Let's find the thickness of a film with (100) faces at which the mean nearest-neighbour distance of Mg3Zn2O5 (C2/m) hits 2.000 Å, within 0.008 Å. We use SevenNet 0.13.0 with SevenNet-0 for each run. The settings we can run are 4.4, 8.7, 13.1 and 17.5 Å, and those are the only ones available to us.

The first run is at 4.4 Å, and it gives 1.893 Å. Since the first run sat at one end of the range and its value was already too low, there is only one direction left to go. So we move to 13.1 Å, which gives 2.033 Å. The runs at 4.4 Å and 13.1 Å bracket the target. At 8.7 Å, between them, we get 2.006 Å. This result is close enough to the target of 2.000 Å, which ends the search.